**Searching among crystals of two elements for a chosen refractive index at 589 nm with excitons**

The aim is to find which of 12 crystals of two elements has a refractive index at 589 nm with excitons of 2.60, within 0.05. The refractive index at 589 nm with excitons is calculated with HSE06+BSE in VASP 6.6.1, one candidate at a time. All crystals were first relaxed with r2SCAN+D3(BJ), and the calculations were then performed on the relaxed structures.

For all candidates, the mean atomic mass is known in advance, as shown below.

| candidate | structure | mean atomic mass (u) |
|---|---|---|
| BeS | P-3m1 | 20.5 |
| BeS | wurtzite | 20.5 |
| BeTe | P-3m1 | 68.3 |
| BeS | zinc blende | 20.5 |
| BeSe | wurtzite | 44.0 |
| SiS2 | Ibam | 30.7 |
| BeSe | P-3m1 | 44.0 |
| PdO2 | CdI2 type | 46.1 |
| PtO2 | CdI2 type | 75.7 |
| BeSe | NiAs type | 44.0 |
| BeSe | zinc blende | 44.0 |
| BeS | NiAs type | 20.5 |

The search is guided by a trend seen in earlier results for crystals of two elements, where a higher mean atomic mass mostly comes with a higher refractive index at 589 nm with excitons.

Starting with PdO2, we obtain 3.68.

Since the last result is too high, BeS (P-3m1) is chosen next for its lower mean atomic mass of 20.5 u. The calculation gives 2.32.

Joining the last two results with a straight line points to a mean atomic mass of about 25.8 u. Among those still untried, SiS2 (30.7 u) is nearest, and its result is 2.23.

Against the rule of thumb, SiS2 gave a value further from the target. The mean atomic mass alone does not decide the outcome, and the search goes on. To raise the value toward the target, we move to a higher mean atomic mass with BeSe (wurtzite), whose mean atomic mass is 44.0 u. Its result is 2.59.

This is the crystal the search was looking for, so no further candidates need to be checked.